**Progress on adjusting pressure to bring the minimum direct gap of H4C8N (P-1) to a target value**

For H4C8N (P-1), the task is to tune the pressure until the minimum direct gap is 1.576 eV, within 0.010 eV. Each setting is calculated with LDA in SIESTA. The crystal structures were relaxed beforehand with HSE06+D3, a different method from the one used for these values. The available settings are 0, 0.5, 1, 1.5 and 2 GPa, and any answer must come from this list.

Our first calculation was done at 1.5 GPa. It gives 1.421 eV. Too low, and with one run we do not know in which direction to change the setting. The second run, at 2 GPa, gives 1.377 eV.

From a linear estimate through the last two points, the target lies near −0.26 GPa. We ran the closest available setting, 0 GPa, and obtained 1.578 eV. This lies close enough to the target value of 1.576 eV, so no further runs are needed.